We seek the biaxial strain in the (001) plane at which MnGaCu2Te4 (I-4) attains an in-plane stress of 0.40 GPa to within 0.07 GPa, determining it through PBEsol calculations in the unnamed plane-wave code. It should be kept in mind that the available settings are limited to -1.6, -0.8, +0.8 and +1.6 %.

The opening run is made at −0.8 % and returns −0.37 GPa.

The result so far was too low, and since more stretching needs more tensile stress, the next run used +1.6 %, which gave 0.69 GPa.

A straight line through the last two runs reaches the target at about +0.94 %, and the nearest available setting, +0.8 %, gives 0.35 GPa.

This lies within the tolerance, and the search ended there.